**Search over the strain along [001] under uniaxial stress for a target mean nearest-neighbour distance in TaNbC2 (C2/m)**

At which strain along [001] under uniaxial stress does TaNbC2 (C2/m) attain a mean nearest-neighbour distance of 2.219 Å (tolerance 0.001 Å)? This is addressed with r2SCAN calculations performed in VASP. Calculations are available only at the following settings: -1.6, -0.8, 0, +0.8 and +1.6 %.

At +1.6 %, the initial calculation yields 2.232 Å. The result so far is too high. Given that stretching a crystal usually moves its atoms apart, 0 % is chosen next and yields 2.229 Å. Since the previous step was too small, the next setting is −0.8 %, with 2.226 Å. Proceeding in the same direction to −1.6 % gives 2.220 Å. As this is within tolerance of the target value, no further runs are needed.

All runs described above are listed below in the order performed.

```
strain (%),mean nearest-neighbour distance (Å)
1.6,2.232
0,2.229
-0.8,2.226
-1.6,2.220
```